For MoS2 (P6_3/mmc), we seek the strain along [1-100] under uniaxial stress giving a minimum direct gap of 2.09 eV, with a tolerance of 0.01 eV, from non-SCC DFTB+LJ calculations carried out in DFTB+. Structural relaxation had been carried out with PBE+D3(BJ) before the present calculations. Calculations are available only at 0, +0.75, +1.5 and +2.25 %.

The first run, at 0 %, gives 2.18 eV. The first run sat at the edge of the available settings and exceeded the target. The search therefore moved inward to +1.5 %, where the result was 2.09 eV. This value falls within the tolerance, and no further runs are needed.